This search covers 9 crystals that contain hafnium. The goal is a density of 8.295 g/cm³ within 0.300 g/cm³, and we calculate candidates one at a time using r2SCAN+SOC in the unnamed plane-wave code. For every candidate, the mean atomic mass is known in advance. Here they are:

```json
[
  {"candidate": "HfRh3", "structure": "Cu3Au type", "mean atomic mass (u)": 121.8},
  {"candidate": "HfSiO4", "structure": "F-43m", "mean atomic mass (u)": 45.1},
  {"candidate": "Hf3Ta5N8", "structure": "Amm2", "mean atomic mass (u)": 97.0},
  {"candidate": "ZrHf3O8", "structure": "I-42m", "mean atomic mass (u)": 62.9},
  {"candidate": "Hf2In5", "structure": "P4/mbm", "mean atomic mass (u)": 133.0},
  {"candidate": "Ba2HfPbO6", "structure": "P4/mmm", "mean atomic mass (u)": 75.6},
  {"candidate": "Hf2NbN", "structure": "Cmmm", "mean atomic mass (u)": 116.0},
  {"candidate": "ZrHfTi2Si4", "structure": "Pm", "mean atomic mass (u)": 59.7},
  {"candidate": "Hf3InN4", "structure": "Pm-3m", "mean atomic mass (u)": 88.3}
]
```

In earlier results for crystals that contain hafnium, the ones whose mean atomic mass is higher mostly have a density that is higher, so the mean atomic mass is a useful guide here.

1. The first candidate is HfSiO4, and its density comes out as 3.266 g/cm³.
2. Too low a value calls for a higher mean atomic mass. The candidate Hf3InN4, with 88.3 u, is calculated next and gives 12.223 g/cm³.
3. The linear estimate from the last two results is a mean atomic mass of about 69.4 u. We take Ba2HfPbO6, at 75.6 u the nearest one left, and get 8.315 g/cm³.

That matches the target of 8.295 g/cm³, and the search ends after three runs.